Finding the biaxial strain in the (0001) plane that gives HfGaAu (P-6m2) a chosen volume per atom

The volume per atom of HfGaAu (P-6m2) is to be brought to 18.55 Å³, within 0.07 Å³, by varying the biaxial strain in the (0001) plane. Each run is a PBE calculation in Quantum ESPRESSO. The accessible settings are limited to 0, +1.5, +3 and +4.5 %.

First run: +3 %, giving 18.78 Å³.

+1.5 % is chosen next, because the value is too high and stretching a crystal usually gives it more volume. It gives 18.43 Å³.

The target 18.55 Å³ lies between the results of the neighbouring settings +1.5 % and +3 %, yet both miss the tolerance. Closest: +1.5 %, giving 18.43 Å³. Linear interpolation puts the target at about +2.0 %.